**Films with (001) faces screened by ionisation energy**

Question: which of the 8 films with (001) faces has an ionisation energy of 8.0 eV, within 0.1 eV? The ionisation energy is calculated with PBEsol in GPAW 26.7.0, one candidate at a time.

The mean nearest-neighbour distance of each candidate is known from earlier calculations:

```
candidate        crystal structure                     film  mean nearest-neighbour distance (Å)
BiVO4(001)                  I4_1/a                   11.6 Å                                1.818
PdPtSe2S2(001)              P2_1/c                    5.6 Å                                2.284
Al2SiO5(001)                  Cmcm                    9.1 Å                                1.735
ZrGeO4(001)                 I4_1/a                    7.9 Å                                1.844
RbAg2Br3(001)                    –  10 Å, Ag at the surface                                2.921
SiO2(001)                 P4_32_12                    7.0 Å                                1.594
KBrO4(001)                  I4_1/a                    9.8 Å                                1.846
BaTiAg2Se4(001)               I222                    4.2 Å                                2.546
```

Among films with (001) faces, a larger mean nearest-neighbour distance has mostly gone with a lower ionisation energy in earlier results. The choice of candidate follows this trend.

First, ZrGeO4(001). Result: 7.6 eV. Below the target, so the choice moves to a smaller mean nearest-neighbour distance. Al2SiO5(001) (1.735 Å) gives 8.0 eV. The result matches the target 8.0 eV, so this is the crystal looked for. The search stops after two runs.